At which biaxial strain in the (11-20) plane does the product of resistivity and mean free path of LiTiS2 (P-3m1) come to 15.174 ×10⁻¹⁶ Ω m², within a tolerance of 0.020 ×10⁻¹⁶ Ω m²? To answer this, a series of PBE calculations was run in SIESTA. Calculations are available only at -0.8, 0, +0.8 and +1.6 %, so the answer can be given only in terms of these settings.

Starting at 0 %, the first run returns 14.781 ×10⁻¹⁶ Ω m². This is too low, and a single run does not show in which direction the setting should move, so a second run is made at -0.8 %, giving 14.744 ×10⁻¹⁶ Ω m².

Turning back, since the last step went the wrong way, the next run at +1.6 % gives 15.177 ×10⁻¹⁶ Ω m². No further calculation is required, as this result already lies within the tolerance. By interpolation between the runs, a value of exactly 15.174 ×10⁻¹⁶ Ω m² corresponds to a setting of about +1.588 %.